### Matching a chosen band gap within a set of crystals that contain indium

We calculate the band gap of 13 crystals that contain indium with PBEsol in Quantum ESPRESSO, one candidate at a time, until one comes within 0.030 eV of 0.825 eV. The structures used here were relaxed beforehand with PBE. To guide the choice, here is the known mean atomic mass of each candidate.

| candidate | mean atomic mass (u) |
|---|---|
| Ga2InN3 (P3m1) | 49.38 |
| GaInP2 (R3m) | 61.62 |
| GaIn2SbN2 (P3m1) | 74.86 |
| Y9Sc2InN12 (C2/m) | 48.87 |
| CsInCl3 (P6_3/mmc) | 70.82 |
| Mg3In3Si2 (Pm) | 59.19 |
| Al5In3O12 (P1) | 33.57 |
| Ga2InN3 (Imm2) | 49.38 |
| GaInSbP (Pmm2) | 84.32 |
| InAuSn2 (Heusler) | 137.30 |
| Sc4InB2N7 (Cm) | 29.59 |
| YSc2InN4 (I-4m2) | 43.71 |
| YSc8InN10 (P-1) | 35.17 |

Among crystals that contain indium, a higher mean atomic mass has mostly gone with a smaller band gap in earlier results, and the search uses this to choose candidates.

1. To begin, we calculate YSc2InN4 and obtain 0.727 eV.
2. We need to go up, so we try YSc8InN10, whose mean atomic mass of 35.17 u is lower. The calculation gives 0.411 eV.
3. The result for YSc8InN10 moved away from the target, against the rule of thumb, so mean atomic mass is clearly not the only thing that matters. Since we fell short, the next choice is Sc4InB2N7, with a lower mean atomic mass of 29.59 u. Its result is 0.840 eV.

This crystal meets the target within the tolerance. The search took three runs in total.